The aim here is to find the biaxial strain in the (001) plane at which the mean nearest-neighbour distance of Fe5Co4Pd (P4/mmm) comes to 2.4723 Å, within 0.0009 Å. Each step is a PBE calculation run in VASP 6.6.1. Since calculations could be done at -2, -1, 0, +1 and +2 % only, the question must be answered among these values.

At +1 %, the starting point, the result is 2.4804 Å.

At present the result is too high. We know that stretching a crystal usually moves its atoms apart, and this points towards −1 %. That setting gives 2.4719 Å.

Since this is within the tolerance of the target value, the search is complete after two runs.

For the record, interpolating between the runs gives about −0.91 % as the setting for exactly 2.4723 Å.